Looking for the biaxial strain in the (001) plane that puts the mean nearest-neighbour distance of Al5B2P7 (Imm2) at 2.190 Å to within 0.002 Å, using PBEsol calculations in VASP 6.6.1. The available settings are limited to -1.5, 0, +1.5 and +3 %, and the answer must be sought among these.

We started at 0 % and got 2.178 Å. +1.5 % is the next setting to try, since the current value is too low and stretching a crystal usually moves its atoms apart. It comes out at 2.189 Å. That is within the tolerance, so the search stops here after two runs.